The mean nearest-neighbour distance of Al2GaIn3Se6 (single layer) as a function of biaxial strain in its plane

The aim was to find the biaxial strain in its plane at which the mean nearest-neighbour distance of Al2GaIn3Se6 (single layer) came to 2.546 Å, within 0.001 Å. The runs used WC in GPAW. Only a fixed set of settings was available for the simulations: 0, +0.75, +1.5 and +2.25 %.

At 0 %, the starting point, the result was 2.543 Å. The value so far was too low. Since stretching a crystal usually moves its atoms apart, the next run used +0.75 %, which gave 2.550 Å. In the end the target of 2.546 Å was bracketed but not met. The results for the neighbouring settings 0 % and +0.75 % both fell outside the tolerance, with 0 % nearer at 2.543 Å. Joining them with a straight line gave an estimate of about +0.32 % for the point where the target would be reached.